The question is which strain along [11-20] under uniaxial stress gives AlGa2Ag3S6 (P31c) a volume per atom of 18.76 Å³, to within 0.01 Å³, and it is answered by r2SCAN calculations in VASP. Here the available settings are 0, +0.8, +1.6 and +2.4 %, and results exist for no others.

A first calculation at 0 % yields 18.67 Å³. We know that stretching a crystal usually gives it more volume. With the value so far too low, this tells us to continue with +0.8 %, and that run yields 18.73 Å³. The value moved the right way but not far enough. A run further on, at +2.4 %, gives 18.84 Å³. Taking the last two runs as points on a straight line puts the target at roughly +1.24 %. Running at +1.6 %, as near to that as the settings allow, gives 18.78 Å³. The search therefore stops without success. The results for +0.8 % and +1.6 %, two neighbouring settings, enclose 18.76 Å³, but neither is within the tolerance. We report +1.6 % as the closest, with 18.78 Å³, and note that a straight line between the two results reaches the target at about +1.28 %.